Here is how I found the thickness of a film with (001) faces at which Ni2Pt (Immm) has a density of states near the Fermi level of 1.90 states/eV per atom, to within 0.01 states/eV per atom. All runs were done with PBEsol in VASP. The settings open to us are 3.9, 7.7, 11.6 and 15.5 Å, and no other values can be run.

My starting point was 15.5 Å, and the result there was 1.62 states/eV per atom.

Because the run at the end of the range already gave too low a value, the remaining candidates all lay on one side of it. Of those, 11.6 Å was next, and it gave 1.68 states/eV per atom.

Going on in the same direction, to 3.9 Å, seemed the natural next step, since the last one had not gone far enough. The result there was 1.90 states/eV per atom.

Since this lies within the tolerance, the search was complete after three runs.